For Co (fcc), the question is which thickness of a film with (110) faces yields a net spin moment per atom of 1.70 μB within 0.01 μB. Calculations with PBE, carried out in GPAW, provide the answer. No settings other than 3.7, 6.2, 8.7 and 11.2 Å were considered in the runs.

We begin at 3.7 Å, where the calculation yields 1.83 μB.

A value that is too high at the very end of the range leaves only one direction open. The search accordingly moves to 8.7 Å, where the result is 1.71 μB. That result is close enough to the target, so no further runs are needed. In total the search took two runs.